This memo reports a search among 11 elemental crystals for one with a Debye temperature of 356.03 K, to within 10.00 K. Candidates are calculated one after another with PET-OMat-S using UPET 0.3.1. From earlier calculations, the volume per atom of each candidate is:

| candidate | structure | volume per atom (Å³) |
|---|---|---|
| Te | P3_221 | 35.17 |
| Ru | fcc | 13.82 |
| Mn | fcc | 11.18 |
| Ta | bcc | 18.25 |
| Ti | P6/mmm | 17.14 |
| Ir | fcc | 14.52 |
| Tl | bcc | 31.39 |
| Ca | fcc | 42.05 |
| S | Pm-3m | 17.23 |
| Pd | fcc | 15.33 |
| W | bcc | 16.17 |

For elemental crystals, earlier results link a larger volume per atom to a lower Debye temperature in most cases. The choice of candidates follows that trend.

A first calculation for Tl returns 61.82 K.

Too low. Moving to a smaller volume per atom, the next candidate is Mn (11.18 Å³), which gives 399.13 K.

A straight line through the last two results puts the target at a volume per atom of about 13.76 Å³. Of the remaining candidates, Ru comes nearest (13.82 Å³), and it gives 508.63 K.

The result for Ru moved away from the target, against the rule of thumb, so volume per atom is not all that counts. The search continues. With the result too high, the search moves to Ta, whose volume per atom is 18.25 Å³, a larger value. It yields 185.39 K.

On a linear estimate, the target corresponds to a volume per atom of about 15.91 Å³. Running W, the closest remaining candidate at 16.17 Å³, gives 360.32 K.

Since this crystal fits, the search stops after five runs.